# Identifying, among films that contain strontium, a crystal with a specified electron affinity

The aim here is to identify, among 8 films that contain strontium, a crystal whose electron affinity equals 2.70 eV within 0.10 eV. Candidates are calculated one after another with PBEsol in the unnamed plane-wave code.

Earlier calculations provide the band gap for every candidate, as given in the following table.

| candidate | crystal structure | film | band gap (eV) |
|---|---|---|---|
| Sr2MgB2O6(100) | C2/m | 11.8 Å | 3.459 |
| Sr2SO3(100) | – | 10 Å, S at the surface | 1.816 |
| Sr3Al2O6(101) | I4/mmm | 3.7 Å | 2.715 |
| SrCdSnH2(11-20) | P3m1 | 14.2 Å | 0.241 |
| SrCa4O5(010) | C2/m | 6.8 Å | 2.274 |
| SrN6(010) | Fddd | 8.6 Å | 3.409 |
| SrGeF6(110) | Fm-3m | 11.9 Å | 4.862 |
| SrW2O6(010) | C2/m | 4.4 Å | 2.498 |

Previous results for films that contain strontium indicate that the electron affinity is mostly smaller where the band gap is larger. This relation informs the selection.

The search begins with SrCdSnH2(11-20), whose electron affinity is calculated to be 3.88 eV. Being too high, this value points to a crystal with a larger band gap. Sr2SO3(100), with 1.816 eV, is calculated next and gives 3.37 eV. A straight line through the preceding two results meets the target at a band gap of approximately 3.885 eV. The candidate closest to this is Sr2MgB2O6(100), with 3.459 eV, and it yields 1.03 eV. On a linear estimate, the target should be met at a band gap near 2.286 eV. SrCa4O5(010), with a band gap of 2.274 eV, is the nearest of the remaining crystals and gives 1.31 eV. The search concluded without a result after four runs. Taken together with the guiding criterion, the computed values indicate a band gap between 1.816 eV and 2.274 eV for the sought crystal, but no untried candidate lies within that range. Of the crystals studied, Sr2SO3(100) came nearest, with 3.37 eV.